Here we search 11 crystals of space group P31m that contain phosphorus for one with a band gap of 0.437 eV, with a tolerance of 0.080 eV. Each step is an HSE06 calculation in VASP for a single candidate. The structures used here were relaxed beforehand with PBE, another method. Here is the mean atomic mass of each candidate, known before the search begins.

| candidate | mean atomic mass (u) |
|---|---|
| Ga6As3P2N | 59.9 |
| Al6P5N | 27.6 |
| B6Sb3AsP2 | 47.3 |
| AlGa2In3As3P3 | 69.0 |
| Al2GaIn3As3P3 | 65.5 |
| Al6As5P | 47.3 |
| In6SbAs2P3 | 87.8 |
| B6Sb3As2P | 50.9 |
| Al3In3Sb2As3P | 77.1 |
| B6As2PN3 | 24.0 |
| Al6AsP5 | 32.6 |

A useful pattern from earlier results: among crystals of space group P31m that contain phosphorus, a higher mean atomic mass mostly comes with a smaller band gap. We will use this as a guide. Starting with Al6AsP5, we get a band gap of 2.622 eV. To bring the value down toward the target, we try In6SbAs2P3, with a higher mean atomic mass of 87.8 u. The result is 0.400 eV. We are now close enough to the target of 0.437 eV, and this crystal is the one we wanted.